One by one, 12 crystals that contain magnesium can be calculated with r2SCAN in the unnamed code. The question is which of them has a formation energy of -2.82 eV/atom, within 0.07 eV/atom.

The following table lists the volume per atom of the candidates, known from earlier calculations.

| candidate | structure | volume per atom (Å³) |
|---|---|---|
| MgAlGaO4 | Imma | 9.90 |
| Mg2ZnSi3N6 | Cm | 10.66 |
| MgZrInNi2 | Cmmm | 16.74 |
| MgIn3 | I4/mmm | 24.32 |
| MgZn3Se2S2 | C2 | 21.90 |
| CaMg5Se6 | Cm | 27.65 |
| MgSc3O | Pm-3m | 17.97 |
| MgGe2O5 | Cmcm | 10.57 |
| MgCd2Te3 | Pm | 34.78 |
| MgAg2GeTe4 | I-42m | 32.01 |
| MgAs2O6 | C2/m | 12.32 |
| Sr3MgSi8 | R32 | 22.35 |

A pattern from earlier results for crystals that contain magnesium helps here: those whose volume per atom is larger mostly have a formation energy that is higher.

First up is Mg2ZnSi3N6, which gives -0.88 eV/atom. Since the result is too high, the search turns to MgAlGaO4, whose volume per atom is smaller at 9.90 Å³. Its result is -2.81 eV/atom. This crystal meets the target, and the search stops here.